Crystals that contain tin: search for a set volume per atom

Calculations with MACE-MPA-0 in MACE 0.3.16 were made for one candidate after another, to find among 10 crystals that contain tin one with a volume per atom of 29.8 Å³ within 0.6 Å³. The table below gave the known mean atomic mass of each candidate.

```
candidate             mean atomic mass (u)
Ge2SnTe2Se (Imm2)                     99.7
ZrSi2SnC2 (Imm2)                      48.4
In2Au2Sn (P-3m1)                     148.5
InSnBrO3 (Pmmm)                       60.2
Ni2AgSn (F-43m)                       86.0
Cd2Sn2Te3Se (P4/mmm)                 115.5
Sr3Ti2SnO9 (P4/mmm)                   41.4
HfSnO4 (C2/m)                         60.2
SrSn3 (Cu3Au type)                   110.9
Si3Ge7Sn2 (P3m1)                      69.2
```

Since earlier results for crystals that contain tin had mostly paired a higher mean atomic mass with a larger volume per atom, this relation was used to pick the next candidate.

First, Sr3Ti2SnO9 was calculated, giving 12.8 Å³. A result that low called for a higher mean atomic mass. The next candidate, Cd2Sn2Te3Se, with a mean atomic mass of 115.5 u, gave 29.4 Å³. This was the crystal that had been looked for, and the search ended.